The search is for one of 9 crystals that contain zinc with a formation energy of -1.475 eV/atom, give or take 0.050 eV/atom. Each candidate is calculated in turn with PBEsol in GPAW.

Earlier calculations already give the mean nearest-neighbour distance of each candidate, as listed below.

| candidate | mean nearest-neighbour distance (Å) |
|---|---|
| ZnCdAsBr (R3m) | 2.490 |
| MgZn3Cd2O6 (Cm) | 1.996 |
| Zn3CdS4 (Amm2) | 2.333 |
| Mg2Zn3O5 (Imm2) | 1.969 |
| BaZn2P2 (I4/mmm) | 2.633 |
| LiZnSb (P6_3mc) | 2.707 |
| Li6ZnS4 (P6_3mc) | 2.365 |
| LiZn (P4/mmm) | 2.636 |
| ZnAg2SnO4 (P-3m1) | 2.063 |

For crystals that contain zinc, earlier results show that mean nearest-neighbour distance and formation energy tend to rise together: a larger mean nearest-neighbour distance mostly means a higher formation energy. We use this to pick the next candidate. First up is Zn3CdS4, and its formation energy is -0.719 eV/atom. The result is above the target, so we turn to a crystal with a smaller mean nearest-neighbour distance, namely MgZn3Cd2O6 (1.996 Å), which gives -1.474 eV/atom. With -1.474 eV/atom, MgZn3Cd2O6 is within range of -1.475 eV/atom, and the search ends after two runs.